# Change in volume per atom of MnCoAs2 (Pmn2_1) as a function of pressure

The pressure at which the change in volume per atom of MnCoAs2 (Pmn2_1) equals −8.845 %, to within 0.300 %, is found by calculations in MACE with MACE-MPA-0. The set of settings for which results can be obtained is limited to 4, 8, 12 and 16 GPa.

A first calculation at 8 GPa returns −6.526 %. Since the value exceeds the target and one run gives no direction, the next run is at 4 GPa. The result is −3.743 %.

The linear estimate from the last two runs is about 11.3 GPa. The next run is at the nearest setting, 12 GPa, and gives −8.778 %. The result lies within the tolerance, and the search stops here, after three runs.